Goal: a volume per atom of 17.81 Å³ for Mo4SeS7 (Pm), within 0.01 Å³, by choice of strain along [010] under uniaxial stress. The runs are done with PBE+D3(BJ) in GPAW 26.7.0. The calculations can be set up for the following settings and no others: 0, +0.75, +1.5 and +2.25 %.

At +0.75 %, the first calculation yields 17.65 Å³.

The value so far is too low. Since stretching a crystal usually gives it more volume, the next run uses +1.5 %. It gives 17.73 Å³.

The linear estimate from the last two runs is about +2.25 %. We use the closest setting, +2.25 %, and get 17.81 Å³.

This falls within the tolerance. The search is complete after three runs.

The table below lists all runs described above, in the order in which they were made.

| strain (%) | volume per atom (Å³) |
|---|---|
| 0.75 | 17.65 |
| 1.5 | 17.73 |
| 2.25 | 17.81 |